We looked for a crystal among 14 crystals of two elements whose longitudinal speed of sound is 3.17 km/s, with a tolerance of 0.30 km/s. Each candidate was calculated in turn with PET-MAD-S 1.6 in UPET.

The table below lists the volume per atom of each candidate, taken from earlier calculations.

| candidate | structure | volume per atom (Å³) |
|---|---|---|
| Th2Sn | I4/mcm | 30.461 |
| LiAl | Fd-3m | 15.894 |
| TaW | Imma | 16.879 |
| MgTe | rock salt | 26.372 |
| MgS | wurtzite | 22.715 |
| Ga2Pd | I4/mcm | 16.143 |
| AuPd3 | Cu3Au type | 15.648 |
| TaV2 | cubic Laves | 14.913 |
| WMo | CsCl type | 15.906 |
| AuPt3 | Cu3Au type | 15.841 |
| AlN | rock salt | 8.235 |
| Al3Te4 | Fd-3m | 28.273 |
| Si3N4 | P6_3/m | 10.392 |
| Ga2Au | antifluorite | 18.844 |

For crystals of two elements, a larger volume per atom usually goes along with a lower longitudinal speed of sound, based on earlier results. This helped us choose the next candidate.

For LiAl, our first candidate, we get a longitudinal speed of sound of 7.39 km/s. The result is too high. MgTe, with a volume per atom of 26.372 Å³, is a candidate with a larger volume per atom, and it gives 4.27 km/s. From a straight line through the last two results, the target lies at a volume per atom of about 30.066 Å³. The nearest candidate left is Th2Sn, with 30.461 Å³, giving 3.05 km/s. That is close enough, so this is the one.